The question is which of 12 crystals that contain oxygen has a density of 8.5 g/cm³, within 0.2 g/cm³. The density is calculated for one candidate at a time with CHGNet 0.3.0+D3(BJ) in the chgnet package.

The known values of mean atomic mass for all candidates are given in the following table.

| candidate | mean atomic mass (u) |
|---|---|
| ScAl3O6 (Cm) | 22.2 |
| GdO (zinc blende) | 86.6 |
| Ca2ScNbO6 (I4/m) | 31.4 |
| H4CN2O (P-42_1m) | 7.5 |
| GaInO3 (R3c) | 46.5 |
| LuNbO4 (C2/c) | 55.3 |
| SiO2 (Pbcn) | 20.0 |
| SnSiO4 (Cmmm) | 35.1 |
| PbO (Pbcm) | 111.6 |
| V2O5 (Cmcm) | 26.0 |
| Ba2TiPbO6 (Fm-3m) | 62.6 |
| Zr2SiGeO8 (P3) | 34.3 |

The choice was guided by a trend seen in earlier results for crystals that contain oxygen: a higher mean atomic mass mostly comes with a higher density.

1. Starting with SiO2, a value of 4.3 g/cm³ is found.
2. Too low a value is obtained, so the search moves to a higher mean atomic mass. Ba2TiPbO6, at 62.6 u, gives 7.2 g/cm³.
3. From a straight line through the two most recent results, a mean atomic mass of about 81.7 u is expected to meet the target. GdO, with 86.6 u, is nearest among those left and yields 7.8 g/cm³.
4. This is too low, so a crystal with a higher mean atomic mass is taken next: PbO, with a mean atomic mass of 111.6 u. It gives 9.8 g/cm³.

The search is concluded without a match. Based on the results so far and the selection rule used, the sought crystal should have a mean atomic mass between 86.6 u and 111.6 u, but none of the untried candidates falls in that range. The closest result, 7.8 g/cm³, was obtained for GdO.